## Cs4Au6S5 (P31m): the pressure needed for a target mean nearest-neighbour distance

Target: a mean nearest-neighbour distance of 2.6012 Å, within 0.0020 Å, for Cs4Au6S5 (P31m). Setting varied: pressure. Method: PBEsol in the unnamed plane-wave code. No setting other than 0, 0.5, 1 and 2 GPa can be run.

Run one, at 2 GPa: 2.5875 Å.

So far the result is too low. Because pressure usually brings the atoms closer together, the search moves to 1 GPa. The result there is 2.6011 Å.

This matches the target within the tolerance. The search ends here, after two runs.